The aim is to find which of 13 crystals that contain silicon has a minimum direct gap of 6.755 eV, within 0.200 eV. The minimum direct gap is calculated with LDA in CP2K 2026.2, one candidate at a time. Before the calculations, each structure was relaxed with PBE.

The table lists the known mean atomic mass of every candidate.

```
candidate    structure  mean atomic mass (u)
SiO2                C2                 20.03
Si2Ge               Cm                 42.93
Si10GeSn            Cm                 39.35
SiGe                Cm                 50.36
ZrSiO4           I-4m2                 30.55
NaGaSi2O6         C2/c                 24.49
Si3N4           P6_3/m                 20.04
SiGe       zinc blende                 50.36
Sc2Si2O7          C2/m                 23.46
Si4Ge             C2/m                 36.99
SiGeN2O             Cc                 28.95
SnSiO4        I4_1/amd                 35.13
ZrSi5N8           R-3m                 24.55
```

Among crystals that contain silicon, a higher mean atomic mass has mostly gone with a smaller minimum direct gap in earlier results. The search uses this as a guide. The first candidate is SiGe (zinc blende), with a minimum direct gap of 1.357 eV. The value is below the target. A candidate with a lower mean atomic mass, Si3N4 at 20.04 u, gives 4.250 eV. Too low, so we move to a lower mean atomic mass: SiO2, with 20.03 u, gives 6.720 eV. The result meets the target of 6.755 eV within tolerance, and the search ends with this crystal after three runs.